Here the task is to find which biaxial strain in the (0001) plane gives TaMo3S8 (P-6m2) a density of 5.47 g/cm³, within 0.03 g/cm³, and PBE+D3(BJ) calculations in GPAW do the work. We're limited here, because the only settings available for a run are -1.5, 0, +1.5 and +3 %.

First we try 0 %. That gives 5.69 g/cm³. The value so far is too high, and since stretching a crystal usually lowers its density, the next setting to try is +1.5 %, which gives 5.55 g/cm³. Following a straight line through the last two results lands us near +2.4 %. Running at the closest setting, +3 %, we get 5.42 g/cm³. So +1.5 % and +3 % sit next to each other in the list of settings, and the target, 5.47 g/cm³, falls between their results, yet neither is close enough. The best we can do is +3 %, which gives 5.42 g/cm³. Drawing a straight line between the two results, the target would be reached at about +2.4 %.

If you want the whole sequence at a glance, every run so far is in the table below, in the order it was made.

```
strain (%)  density (g/cm³)
0                      5.69
1.5                    5.55
3                      5.42
```